Among 12 crystals that contain arsenic, a crystal with a transverse speed of sound of 2.25 km/s (tolerance 0.08 km/s) is sought. Each candidate is calculated separately with PET-OMat-S+D3(BJ) in UPET 0.3.1.

For each candidate, the mean nearest-neighbour distance from earlier calculations is as follows.

```
candidate,structure,mean nearest-neighbour distance (Å)
AlGaSbAs,Pm,2.5111
Al3As2P,P3m1,2.4056
B2SbAs,P3m1,2.1214
Bi5As3Te6,Pm,2.9140
Ga4In4Sb4As3P,P3m1,2.5343
Al2Ga2In2Sb5As,Pm,2.6300
B4AsP3,R3m,1.9564
Al3Ga3As5P,P3m1,2.4315
Al2In4As3P3,Cm,2.4724
InBAsP,R3m,2.1377
Al4As3P,R3m,2.4167
Al5Ga3Sb3As5,Cm,2.5017
```

The choice is guided by earlier results for crystals that contain arsenic: in these, the transverse speed of sound is mostly lower where the mean nearest-neighbour distance is larger. Starting with Al4As3P, the calculation yields a transverse speed of sound of 3.46 km/s. To lower the result, Al2Ga2In2Sb5As is chosen, whose mean nearest-neighbour distance is larger (2.6300 Å). Its value is 2.21 km/s. The result agrees with the target of 2.25 km/s within the tolerance. This crystal is therefore the one sought, found after two runs.